We search 14 crystals that contain silicon for a minimum direct gap of 2.06 eV, within 0.20 eV, calculating one candidate after another with rSCAN in VASP 6.6.1.

We already have the mean atomic mass of each candidate, shown below.

| candidate | structure | mean atomic mass (u) |
|---|---|---|
| SiO2 | rutile | 20.03 |
| TiSiC2 | P-4m2 | 24.99 |
| SiO2 | C2 | 20.03 |
| ZrSiC2 | R3m | 35.83 |
| Si3Ge | P3m1 | 39.22 |
| TiSiC2 | R3m | 24.99 |
| SiO2 | I-42d | 20.03 |
| VIrSi | half-Heusler | 90.42 |
| HfNiSi | half-Heusler | 88.42 |
| HfSiC2 | R3m | 57.65 |
| SiC | Iba2 | 20.05 |
| ZnSiN2 | P3m1 | 30.37 |
| SiO2 | Ima2 | 20.03 |
| MgSiN2 | R3m | 20.10 |

Among crystals that contain silicon, a higher mean atomic mass has mostly gone with a smaller minimum direct gap in earlier results. That guides which candidate we try.

1. The first candidate is SiO2 (I-42d), and its minimum direct gap comes out as 6.55 eV.
2. Too high, which points to a higher mean atomic mass. HfSiC2, at 57.65 u, gives 1.59 eV.
3. Since that is too low, we choose Si3Ge, with a lower mean atomic mass of 39.22 u, and obtain 0.99 eV.
4. Si3Ge broke the pattern and moved away from the target. Mean atomic mass is only a guide, and we continue the search. Since that is too low, we choose ZnSiN2, with a lower mean atomic mass of 30.37 u, and obtain 1.21 eV.
5. Below the target, so a lower mean atomic mass is next: MgSiN2 with 20.10 u. Result: 2.15 eV.

So this crystal is the one we were looking for.